The aim is a transverse strain of 0.311 % (tolerance 0.030 %) for SiC (zinc blende), to be reached by varying the strain along [110] under uniaxial stress. Calculations use PBE in CP2K 2026.2. Calculations are available only at -2.4, -1.2, +1.2 and +2.4 %.

At -1.2 %, the initial calculation yields 0.167 %.

-2.4 % is chosen next because the value is too low and a crystal that is stretched in one direction usually shrinks across it. This run gives 0.329 %. The search is complete after two runs, since this value matches the target within the tolerance.